## Target shear modulus: a search through crystals of two elements

Aim of this series: pick out, from 14 crystals of two elements, a crystal with a shear modulus of 12.7 GPa within 0.8 GPa, calculating one candidate at a time with r2SCAN+D3(BJ) in GPAW. For each candidate the volume per atom had been calculated before. The table gives these values.

```
candidate    structure  volume per atom (Å³)
CsCl         CsCl type                 34.44
HgCl            I4/mmm                 27.13
AuI           P4_2/ncm                 32.52
CsCl         rock salt                 41.79
InP        zinc blende                 25.36
ZrTe2        CdI2 type                 30.49
HgSe       zinc blende                 29.33
GeS2          P4_2/nmc                 22.12
HfSe2        CdI2 type                 25.03
Li3Bi            Fm-3m                 18.25
BeCl2        CdI2 type                 17.13
ZrSe2        CdI2 type                 25.38
CdSe          P6_3/mmc                 26.94
HgI2          P4_2/nmc                 41.17
```

The next candidate was chosen using earlier results for crystals of two elements, in which a larger volume per atom mostly came with a lower shear modulus.

Started with BeCl2, which gave 15.1 GPa.

Since the value was too high, the next candidate needed a larger volume per atom. Li3Bi, at 18.25 Å³, was run and gave 26.1 GPa.

For Li3Bi, the result moved away from the target, against the expected trend. The volume per atom alone did not settle it. The search was continued. Result too high. Moved to a larger volume per atom with HgSe (29.33 Å³): 12.4 GPa.

Its result lay within the tolerance, so this was the crystal looked for. The search ended after three runs.